### Target elastic constant C33 among crystals of space group R3m that contain carbon

The search covers 14 crystals of space group R3m that contain carbon, with a target elastic constant C33 of 108.65 GPa and a tolerance of 20.00 GPa. The elastic constant C33 of one candidate at a time is calculated with MACE-MPA-0 in MACE. For each candidate, the formation energy from previous calculations is given in the table below.

```
candidate,formation energy (eV/atom)
TaNb2VC4,-0.513
TiSiC2,-0.066
HfSiC2,0.078
Ge2PbC,0.673
Si4SnC5,0.022
ZrSiC2,0.139
Ti7VC4,-0.641
HfTiWC,-0.277
TiCrC,-0.360
Hf3TiC3N,-1.207
Ti7NbC4,-0.656
Si6GeSnC6,0.094
Ta2Nb2C3,-0.564
GeSn2C,0.579
```

As a guide, earlier data on crystals of space group R3m that contain carbon show that the elastic constant C33 is mostly lower for those whose formation energy is higher.

1. First, Hf3TiC3N is calculated. Its elastic constant C33 is 510.51 GPa.
2. Since the value exceeds the target, a crystal with a higher formation energy is chosen next. This is ZrSiC2, at 0.139 eV/atom, which gives 238.20 GPa.
3. This is above the target, so the next candidate has a higher formation energy: Ge2PbC, with a formation energy of 0.673 eV/atom. It gives 99.57 GPa.

The result agrees with the target of 108.65 GPa within the tolerance. The search ends with this crystal.